The goal here is to find, among 8 crystals that contain phosphorus, one with a density of 4.85 g/cm³, within 0.10 g/cm³. Candidates were calculated one after another with PBEsol in VASP. The table below gives the mean atomic mass of each candidate, which is known beforehand.

```
candidate    structure  mean atomic mass (u)
In2BiP           P-4m2                117.40
Sr2ZrHfP4          P-1                 71.11
P2O3          P4_2/mcm                 21.99
Y4P2Se3          P-6m2                 72.72
Al6GaP7             Cm                 32.03
BAsPN             P3m1                 32.68
PbPSe3          P2_1/c                 95.02
AlGa3InAs4P         Cm                 68.16
```

Earlier results for crystals that contain phosphorus show that those with a higher mean atomic mass mostly have a higher density. This guides the choice of the next candidate.

The first candidate is PbPSe3, whose density comes out at 6.22 g/cm³. The result lies above the target. We therefore moved to a lower mean atomic mass and tried AlGa3InAs4P (68.16 u), which gives 4.88 g/cm³. So this is the crystal we were after, and no further candidates need checking.